Screening crystals that contain aluminium for a target minimum direct gap

The target is a minimum direct gap of 1.624 eV ± 0.100 eV. Among 9 crystals that contain aluminium, candidates are calculated one by one using WC (FLEUR). Structural relaxation was performed with PBEsol before the property calculations. The candidates and their known mean atomic mass:

| candidate | mean atomic mass (u) |
|---|---|
| AlCd2AgTe4 (I-42m) | 108.76 |
| Sc3AlIn2N6 (C2/m) | 39.63 |
| LaAlO3 (Imma) | 42.78 |
| SrZrAl2O6 (P4/mmm) | 32.88 |
| Y2ScAlGaN5 (Cm) | 38.95 |
| La2ScAlO6 (R-3) | 44.58 |
| AlGa2Ag3O6 (C2/m) | 48.84 |
| AlGa2N3 (Immm) | 34.74 |
| Al4SbAs3 (P-43m) | 56.81 |

Among crystals that contain aluminium, previous calculations indicate that those with a higher mean atomic mass mostly have a smaller minimum direct gap, which is used to select the next candidate. The first calculation, for Al4SbAs3, yields 0.660 eV. The result is too low. Next is a crystal with a lower mean atomic mass: Sc3AlIn2N6, with 39.63 u. It gives 1.326 eV. The value falls short of the target. AlGa2N3, whose mean atomic mass is lower at 34.74 u, is calculated next. It gives 1.381 eV. The last value lies below the target. Moving to a lower mean atomic mass, SrZrAl2O6 (32.88 u) is calculated, and 2.326 eV is obtained. We find no crystal that meets the criterion. The expected mean atomic mass lies between 32.88 u and 34.74 u, as inferred from the computed values and the rule used to select candidates. None of the candidates not yet computed has a mean atomic mass in that range. The closest computed value, 1.381 eV, belongs to AlGa2N3.